Problem: find the pressure for which the lattice parameter b of LiNb2AlO6 (Pmm2) is 9.405 Å, within 0.010 Å. Method: calculations with r2SCAN, carried out in VASP. The available settings are 0, 2, 4, 6 and 8 GPa, and no other values can be run.

The search begins with a run at 6 GPa, which gives 9.438 Å. It is known that pressure usually shortens the lattice parameters. Since the value so far is too high, this points the search toward 8 GPa, and that setting gives 9.369 Å. Since 6 GPa and 8 GPa are neighbouring settings whose results enclose the target of 9.405 Å, and neither result falls within the tolerance, no available setting meets the target. We report 6 GPa, which comes closest with 9.438 Å. A straight line between the two results puts the target at about 7.0 GPa.